### Sr2ZnN2 (I4/mmm): biaxial strain in the (100) plane needed for a given mean nearest-neighbour distance

Target: a mean nearest-neighbour distance of 2.0552 Å (within 0.0030 Å) for Sr2ZnN2 (I4/mmm). The biaxial strain in the (100) plane is varied and each setting is calculated with PET-OMAD-S+D3(BJ) in UPET 0.3.1. The entries for this crystal cover -2, -1, 0, +1 and +2 % and no other settings.

The search begins at +1 % with a result of 2.1001 Å. The value so far is too high. Since stretching a crystal usually moves its atoms apart, the next run uses 0 %, which gives 2.0848 Å.

By linear estimate from the last two runs, the target lies near −1.9 %. The run at −2 %, the closest setting available, gives 2.0551 Å. This is within the tolerance of the target, and the search ends after three runs.